### Selection of a candidate from crystals of two elements on the basis of longitudinal speed of sound

This section describes a search among 16 crystals of two elements for a longitudinal speed of sound of 5.308 km/s (tolerance 0.200 km/s). Candidates were calculated sequentially with SevenNet-l3i5 in SevenNet.

The following table gives the known mean atomic mass for every candidate.

| candidate | mean atomic mass (u) |
|---|---|
| NbZn2 (cubic Laves) | 74.6 |
| MnAg3 (Cu3Au type) | 94.6 |
| NiPd (Imma) | 82.6 |
| Sc6O (P-31m) | 40.8 |
| Si7Sn (Pmm2) | 39.4 |
| NbC (rock salt) | 52.5 |
| LuAu (CsCl type) | 186.0 |
| ZrSi (Cmcm) | 59.7 |
| HfN (rock salt) | 96.2 |
| Ta3S4 (P6_3/m) | 95.9 |
| Co5Ir (C2/m) | 81.1 |
| CdTe (zinc blende) | 120.0 |
| RuRe5 (P-62m) | 172.0 |
| PbSe (rock salt) | 143.1 |
| AgMo (WC type) | 101.9 |
| AlP (wurtzite) | 29.0 |

Previous results for crystals of two elements show a general tendency for the longitudinal speed of sound to be lower when the mean atomic mass is higher, and candidates were chosen with this in mind.

We began with RuRe5, obtaining a longitudinal speed of sound of 4.960 km/s. Since the result is too low, a candidate with a lower mean atomic mass was selected, namely PbSe (143.1 u), which gives 3.069 km/s. The result for PbSe moved away from the target, contrary to the rule of thumb, so the mean atomic mass is evidently not the only factor. Since the result is too low, a candidate with a lower mean atomic mass was selected, namely NiPd (82.6 u), which gives 4.968 km/s. The last two results, connected by a straight line, point to a mean atomic mass of around 71.8 u. Of those remaining, NbZn2 lies nearest at 74.6 u and yields 5.214 km/s. This crystal is therefore the one sought, and the search ends here.